We wanted to find the biaxial strain in its plane at which the density of states near the Fermi level of TiSe2 (single layer) came to 0.350 states/eV per atom, within 0.006 states/eV per atom, and answered this with PBE calculations in FLEUR MaX-R8.1. Before these calculations, the crystal structures had been relaxed with PBEsol. The available settings were -3, -1.5, 0, +1.5 and +3 %, and no calculations were made between or beyond them.

We began at 0 % and obtained 0.302 states/eV per atom. Too low, but one run alone did not reveal which way to move. A run at +3 % followed and gave 0.230 states/eV per atom. A straight line through the last two runs reached the target at about −2.0 %. The nearest available setting was −1.5 %, which gave 0.329 states/eV per atom. According to a straight line through the two latest points, the target lay near −2.5 %. A run at −3 %, as close to this as possible, gave 0.350 states/eV per atom. The value was within the tolerance of the target, which ended the search.

The runs, in the order in which they were made, were as follows.

\begin{tabular}{lr}
\hline
strain (\%) & DOS within 0.2 eV of the Fermi level (states/eV per atom) \\
\hline
0 & 0.302 \\
3 & 0.230 \\
-1.5 & 0.329 \\
-3 & 0.350 \\
\hline
\end{tabular}